Finding the right strain along [010] under uniaxial stress for the uniaxial stress of Ba2CuO3 (Immm)

For Ba2CuO3 (Immm), we want a uniaxial stress of 1.11 GPa (within 0.30 GPa) and ask which strain along [010] under uniaxial stress gives it. Calculations with PET-OMAD-S in UPET 0.3.1 were used to find out. Only the settings -2.4, -1.2, +1.2 and +2.4 % were possible for the runs.

The first run, at -1.2 %, gives -1.51 GPa.

Our current value is too low. From physics we expect that more stretching needs more tensile stress. Following that, we chose +2.4 %, and it gave 2.48 GPa.

A linear estimate based on the last two runs gives about +1.2 %. We ran +1.2 %, as close to that as possible, and obtained 1.21 GPa.

We stopped here, since this result is within the tolerance. In total the search took three runs.

For reference, the following table collects every run described above in the order they were done.

| strain (%) | uniaxial stress (GPa) |
|---|---|
| -1.2 | -1.51 |
| 2.4 | 2.48 |
| 1.2 | 1.21 |